Finding a target mean nearest-neighbour distance among crystals of two elements

We calculate the mean nearest-neighbour distance of 11 crystals of two elements one by one with MACE-MPA-0 in MACE until one lands within 0.020 Å of 3.282 Å. Each candidate's mean atomic mass is already known and appears below.

```
candidate         mean atomic mass (u)
Al2Cu3 (C2/m)                     48.9
InSn (CsCl type)                 116.8
NiAs2 (Pnnm)                      69.5
CdSi2 (R-3m)                      56.2
SnO2 (P6_422)                     50.2
VP (NiAs type)                    41.0
CdCu2 (I4_1/amd)                  79.8
NiPd3 (C2/c)                      94.5
Ti2Nb (Cmcm)                      62.9
Si3Sn (P2_1/m)                    50.7
CdF2 (rutile)                     50.1
```

For crystals of two elements, earlier results link a higher mean atomic mass to a larger mean nearest-neighbour distance in most cases, and the search follows this trend. Starting with SnO2, we obtain 1.951 Å. That is too low, so the next candidate has a higher mean atomic mass: NiPd3, at 94.5 u. It gives 2.661 Å. Too low. The next choice is InSn, with a higher mean atomic mass of 116.8 u, and it returns 3.287 Å. That value meets the target, which identifies this crystal and ends the search.